Thickness of a film with (10-10) faces and the electron affinity of Zn2SeS (P6_3mc): locating a target value

We want the electron affinity of Zn2SeS (P6_3mc) to be 3.833 eV, within 0.009 eV. The question is which thickness of a film with (10-10) faces gives this. Calculations with PBEsol in VASP answer it. The runs can be done at 6.7, 10.1, 13.4 and 16.8 Å. No other settings are possible.

At 16.8 Å, the first calculation gives 4.021 eV. Step 2. The value from the first run is too high. That run used an end setting, so all remaining settings lie on one side of it. We take 10.1 Å next. The result is 3.926 eV. The value moved toward the target but did not reach it. So we continue to 6.7 Å. It gives 3.838 eV. That is within the tolerance, and no further run is needed.